We look for the strain along [111] under uniaxial stress that gives Ni (fcc) a density of 9.308 g/cm³, to within 0.007 g/cm³, using r2SCAN in VASP. We can run the calculations only at -1.5, -0.75, 0, +0.75 and +1.5 %.

First run at 0 %: 9.267 g/cm³. We know that stretching a crystal usually lowers its density. With the value too low, the next setting is -1.5 %, and it returns 9.340 g/cm³.

We fit a straight line to the last two runs, which hits the target near -0.84 %. The run at -0.75 %, closest to that, gives 9.305 g/cm³. We stop at -0.75 %, where the value of 9.305 g/cm³ meets the target. The search uses three runs.